Using VASP 6.6.1 with PBEsol, we search for the strain along [100] under uniaxial stress at which the volume per atom of CeHf3Si4 (Pm) equals 18.09 Å³, allowing 0.01 Å³. Runs can be performed at -1, -0.5, 0, +0.5 and +1 %, but not at any intermediate setting.

We start at 0 %, which gives 18.05 Å³.

Because stretching a crystal usually gives it more volume, a value that is too low points toward +0.5 %. That run gives 18.09 Å³. That result meets the target of 18.09 Å³ within the tolerance, and we stop after two runs.